# Search among crystals that contain ruthenium for a target degree of spin polarisation near the Fermi level

vdW-DF-cx calculations in SIESTA are run one candidate at a time to find which of 12 crystals that contain ruthenium has a degree of spin polarisation near the Fermi level of 36.99 %, within 2.00 %. Before these calculations, all structures were relaxed with PBE.

Below, the known mean atomic mass is given for each candidate.

| candidate | structure | mean atomic mass (u) |
|---|---|---|
| Co2NiRu3 | P-3m1 | 79.96 |
| Sr2RuSnO6 | I4/m | 49.10 |
| La2VRuO6 | P4/mmm | 52.58 |
| SrRu2PbO6 | I-42m | 59.30 |
| SrRuO3 | Imma | 47.34 |
| Mn3Ru3Ge2 | Amm2 | 76.66 |
| RuSnPb2O6 | Pmm2 | 73.02 |
| Co5NiRu | Cm | 64.92 |
| SrRuO3 | cubic perovskite | 47.34 |
| SrRuO3 | I4/mcm | 47.34 |
| KLaRu2Se6 | P4/mmm | 85.40 |
| CoRu2 | CdI2 type | 87.02 |

In earlier results for crystals that contain ruthenium, crystals with a higher mean atomic mass mostly show a lower degree of spin polarisation near the Fermi level, and the candidates are chosen accordingly.

The first candidate is Co2NiRu3, with a degree of spin polarisation near the Fermi level of 6.62 %. Too low. Next comes Co5NiRu, whose mean atomic mass is lower at 64.92 u, and it gives 35.84 %. With the target of 36.99 % met within the tolerance, this crystal is the one that was looked for.